The aim is to find, among 13 films that contain phosphorus, one with a work function of 4.0 eV (tolerance 0.1 eV). Each candidate is calculated in turn with PBEsol in VASP.

Each candidate's mean nearest-neighbour distance, from earlier calculations:

\begin{tabular}{lrrr}
\hline
candidate & crystal structure & film & mean nearest-neighbour distance (Å) \\
\hline
AlB3P4C8(110) & – & 11 Å, Al at the surface & 1.6719 \\
NiP(010) & Pbca & 10.3 Å & 2.2034 \\
Ni2AsP(11-20) & P-6m2 & 3.5 Å & 2.2157 \\
RuP(100) & Pnma & 11.0 Å & 2.3207 \\
NbP2(100) & C2/m & 11.6 Å & 2.4044 \\
TaNb3As2P2(010) & Cm & 5.1 Å & 2.4680 \\
LaIrP(110) & I4\_1md & 5.8 Å & 2.5014 \\
ZrTaNbP3(10-10) & – & 10 Å, Zr at the surface & 2.5265 \\
FeCo2WP2(100) & Pmn2\_1 & 3.6 Å & 2.2737 \\
RuWP2(010) & Pmn2\_1 & 17.4 Å & 2.4138 \\
SrIn2P2(11-20) & P6\_3/mmc & 6.1 Å & 2.6001 \\
InSb2P3(11-20) & P-6m2 & 9.2 Å & 2.5007 \\
Pd3P(010) & Pnma & 7.4 Å & 2.2810 \\
\hline
\end{tabular}

Earlier results show that, for films that contain phosphorus, the work function is mostly smaller when the mean nearest-neighbour distance is larger. This guides which candidate comes next. The search begins with RuWP2(010), at 4.9 eV. Since the value is too high, we pick SrIn2P2(11-20) with its larger mean nearest-neighbour distance (2.6001 Å) and obtain 4.0 eV. That is within tolerance. This crystal is the one looked for, and the search ends.